**Search over the biaxial strain in the (001) plane for a target minimum direct gap of In2SiGeO7 (Cm)**

Using PBEsol in VASP, we searched for the biaxial strain in the (001) plane at which the minimum direct gap of In2SiGeO7 (Cm) came to 2.687 eV, within 0.020 eV. For this question, the available settings were -2.25, -1.5, -0.75 and 0 %, and each run used one of these values.

The first setting tried was -2.25 %, and the result was 2.718 eV.

The value from the first run was too high, and that run had been made at one end of the range of settings. This left only settings on one side, and of these -0.75 % was run next, giving 2.555 eV.

The target was enclosed by the runs at -2.25 % and -0.75 %. A run at -1.5 %, between them, gave 2.638 eV.

The results for -2.25 % and -1.5 %, two neighbouring settings, bracketed 2.687 eV, but neither was close enough. The search therefore ended without a match. -2.25 % was the closest, giving 2.718 eV, and a straight line between the two points crossed the target near -1.96 %.

The following table summarises the runs described above in the order in which they were performed.

| strain (%) | minimum direct gap (eV) |
|---|---|
| -2.25 | 2.718 |
| -0.75 | 2.555 |
| -1.5 | 2.638 |